Which value of the share of Zn replaced by Cd gives ZnTe (wurtzite) the required band gap

Let us find the share of Zn replaced by Cd at which ZnTe (wurtzite) reaches a band gap of 1.428 eV, to within 0.020 eV. We try settings one at a time, calculating each with VASP 6.6.1 at the LAK level. Before these calculations, the crystal structures had been relaxed with r2SCAN. Only the settings 0, 16.7, 66.7, 83.3 and 100 % are open to us, so we work with these.

The first run, at 66.7 %, gives 1.564 eV.
We are above the target and need a second point to find the direction. At 100 %, the result is 1.378 eV.
The last two runs define a straight line that meets the target at around 91 %. At 83.3 %, the closest setting, we get 1.437 eV.
The result falls within the tolerance, so the search is finished after three runs.